The aim is to find which of 9 films with (110) faces that contain sulfur has an electron affinity of 4.56 eV, within 0.06 eV. The electron affinity is calculated for one candidate at a time with PBEsol in VASP. The table below lists the band gap of every candidate, taken from earlier calculations.

<table>
<tr><th>candidate</th><th>crystal structure</th><th>film</th><th>band gap (eV)</th></tr>
<tr><td>KInS2(110)</td><td>I-42d</td><td>7.6 Å</td><td>2.1</td></tr>
<tr><td>InAgS2(110)</td><td>I-42d</td><td>4.1 Å</td><td>2.0</td></tr>
<tr><td>CaYAsS(110)</td><td>P4/mmm</td><td>11.4 Å</td><td>0.2</td></tr>
<tr><td>SnS(110)</td><td>Pnma</td><td>9.4 Å</td><td>0.7</td></tr>
<tr><td>CuInS2(110)</td><td>I-42d</td><td>9.7 Å</td><td>0.7</td></tr>
<tr><td>PbS(110)</td><td>rock salt</td><td>16.7 Å</td><td>0.8</td></tr>
<tr><td>Zn5Se2S3(110)</td><td>–</td><td>10 Å, Se at the surface</td><td>2.1</td></tr>
<tr><td>RuS2(110)</td><td>Pa-3</td><td>3.9 Å</td><td>0.1</td></tr>
<tr><td>CsRbPt3S4(110)</td><td>Fmm2</td><td>5.5 Å</td><td>0.3</td></tr>
</table>

Among films with (110) faces that contain sulfur, a larger band gap has mostly come with a smaller electron affinity in earlier results. The search used this to decide which candidate to try. For the first candidate, Zn5Se2S3(110), the result is 3.58 eV. Because this is too low, we move to a smaller band gap and calculate PbS(110), whose band gap is 0.8 eV. This gives 3.74 eV. This is too low, so a crystal with a smaller band gap is next: RuS2(110), whose band gap is 0.1 eV. It gives 4.70 eV. The last two results give a linear estimate of about 0.2 eV for the band gap. Among the candidates left, CaYAsS(110) is closest with 0.2 eV, and its result is 3.74 eV. The closest result in this search was 4.70 eV for RuS2(110). Based on the rule used and on all results so far, the wanted crystal needs a band gap between 0.1 eV and 0.2 eV, and none of the remaining candidates has one. The search therefore ends without finding it.